This search covers 9 crystals of 5 elements. The goal is a band gap of 1.87 eV, within 0.08 eV. Candidates are calculated one at a time with AK13 in VASP. The atomic positions and cells had already been relaxed with r2SCAN. Each candidate comes with a known mean atomic mass. Here are the values.

```
candidate	mean atomic mass (u)
CdCuAgSiS4 (I-4)	55.0
MgZnSiGeP4 (I-4)	39.3
CdAgAuSiS4 (I-4)	71.7
NaCdAgSiS4 (I-4)	49.9
CdCu2SiTe3Se (Cm)	91.2
CdCu2SiSeS3 (Cm)	55.3
Zn2Cu4GeSnSe8 (Amm2)	75.5
LiCdAgSiS4 (I-4)	47.9
SrAlGaGe2O8 (P3)	35.2
```

Earlier data on crystals of 5 elements help here. In these, the band gap is mostly smaller where the mean atomic mass is higher. This tells us which candidate to try.

1. We start with LiCdAgSiS4. The result is 3.09 eV.
2. Too high. We move to a higher mean atomic mass and choose CdAgAuSiS4 (71.7 u). The result is 1.89 eV.

The result is close enough to the target. This crystal is the answer.